Search log for Ge2Sb2Te4Se (Cm): which biaxial strain in the (001) plane gives a density of 6.42 g/cm³, with a tolerance of 0.02 g/cm³? Each point is a PBEsol calculation in GPAW 26.7.0. Runs can be done at -1.6, -0.8, 0, +0.8 and +1.6 % only.

A first run is made at +1.6 % and gives 6.09 g/cm³. Current result is too low, and stretching a crystal usually lowers its density. That points to +0.8 %, which comes out at 6.17 g/cm³. From the last two runs, a linear estimate gives roughly -1.70 %. The closest setting that can be run is -1.6 %, and it yields 6.41 g/cm³. This meets the tolerance. Search finished.